This memo covers a search through 8 crystals that contain aluminium for an effective hole mass of 0.085 mₑ, with a tolerance of 0.010 mₑ. I run vdW-DF-C09 calculations in SIESTA 5.4.2 on one candidate at a time. All structures used here had already been relaxed with PBEsol. The table below lists the band gap of each candidate from earlier calculations.

```
candidate         band gap (eV)
Al2Ga3Sb5 (Imm2)           0.56
AlInAs2 (Pmc2_1)           0.85
Al5BAs6 (Pmm2)             0.95
GaAlAs2 (Pmc2_1)           1.07
Y2ScAl3N6 (P3m1)           2.38
Al2Ga4SbP5 (Cm)            0.63
AlCuGeSe4 (I-4)            1.02
Y2Sc2AlGaN6 (C2)           0.70
```

For crystals that contain aluminium, earlier results link a larger band gap to a larger effective hole mass in most cases. That guided which candidate I took.

1. First run: Y2ScAl3N6, giving 3.103 mₑ.
2. The value lies above the target, which points to a smaller band gap. The next candidate is Y2Sc2AlGaN6, with 0.70 eV, and it yields 0.430 mₑ.
3. Since the result is above the target, I picked a crystal with a smaller band gap: Al2Ga3Sb5, at 0.56 eV. It gives 0.087 mₑ.

That matches the target of 0.085 mₑ, and the search ends after three runs.